The candidates are 17 crystals that contain niobium. The goal is a shear modulus of 66.9 GPa, within 5.0 GPa. Each candidate is calculated separately with PET-OMat-S in UPET.

The table below gives the known formation energy of each candidate. The values are taken from earlier calculations.

| candidate | structure | formation energy (eV/atom) |
|---|---|---|
| HfTiNbN3 | Imm2 | -1.5232 |
| HfNbSi4 | Amm2 | -0.4826 |
| TaNb2Ge6 | C222 | -0.3064 |
| NbGaCS | R3m | -0.1908 |
| Ta2NbB2 | P4/mbm | -0.6469 |
| HfTaNb4N6 | P3m1 | -1.0666 |
| TiNbAl2Co4 | Pmm2 | -0.2754 |
| Ta5Nb2WC6 | Pm | -0.4731 |
| Nb4CrC2N3 | P-6m2 | -0.7109 |
| TaNbV2CN3 | P4mm | -0.8596 |
| Nb2Ru3N5 | R-3m | 0.0413 |
| Ta3NbSi2 | Fmm2 | -0.5749 |
| HfNbSiGe | Pmmm | -0.3355 |
| NbVN2 | P3m1 | -0.8097 |
| YNbPd | I4mm | -0.1982 |
| TiTa2Nb2N5 | R-3m | -1.0954 |
| NbAs | I4_1md | -0.6597 |

In earlier results for crystals that contain niobium, the formation energy and the shear modulus mostly move in opposite directions. Candidates with a higher formation energy are therefore expected to have a lower shear modulus. This guides the choice. The search starts with Nb4CrC2N3. The result is 201.2 GPa. Since the value is too high, the next crystal needs a higher formation energy. Nb2Ru3N5 has a formation energy of 0.0413 eV/atom. Its calculated value is 66.9 GPa. The target of 66.9 GPa is met by this crystal. The search stops after two runs.